**Cs3Bi7Se12 (Cm): adjusting the strain along [100] under uniaxial stress to set the mean nearest-neighbour distance**

To find the strain along [100] under uniaxial stress at which Cs3Bi7Se12 (Cm) has a mean nearest-neighbour distance of 2.940 Å (within 0.001 Å), I ran PBEsol calculations in VASP. Runs are restricted to the following settings: -1, 0, +1 and +2 %.

I started at 0 %, which gives 2.943 Å. So far the value is too high. The next setting follows from the fact that stretching a crystal usually moves its atoms apart, which points to -1 %. Its result is 2.940 Å. With this result inside the tolerance, the search is complete after two runs.